Matching a required effective hole mass across crystals that contain nitrogen

To determine which of 13 crystals that contain nitrogen has an effective hole mass of 1.191 mₑ (tolerance 0.060 mₑ), successive LDA calculations were performed in CP2K 2026.2, one candidate at a time. The crystal structures used in these calculations had previously been relaxed with rev-vdW-DF2.

For reference, the previously calculated minimum direct gap of each candidate is given in the table.

```
candidate	structure	minimum direct gap (eV)
YAlB2N4	P3m1	0.88
InBN2	Pmmn	0.59
Al2GaBN4	P3m1	1.75
SiH5CBrN2Cl2	Pmm2	1.13
AlBN2	Pmma	2.76
AlGa2N3	Cmcm	1.77
AlBN2	Pmm2	2.86
Al2GaBN4	Pmm2	2.21
AlGa2B3N6	R3	2.13
B2SbN3	P-3m1	1.82
BSbN2	P-3m1	2.27
ScBN2	P3m1	2.25
Y2GaBN4	Pmm2	0.38
```

The selection relied on a trend seen in earlier results for crystals that contain nitrogen, in which a larger minimum direct gap usually accompanies a larger effective hole mass.

The first candidate, Al2GaBN4 (Pmm2), gave an effective hole mass of 2.133 mₑ. With the result above the target, the search moved to SiH5CBrN2Cl2, whose minimum direct gap is smaller at 1.13 eV, and obtained 0.223 mₑ. Linear estimation from the two most recent results points to a minimum direct gap of about 1.68 eV. Among the remaining crystals, Al2GaBN4 (P3m1), with 1.75 eV, is closest and gave 0.510 mₑ. With the result below the target, the search moved to AlGa2B3N6, whose minimum direct gap is larger at 2.13 eV, and obtained 1.171 mₑ. This crystal thus satisfies the target of 1.191 mₑ and concludes the search.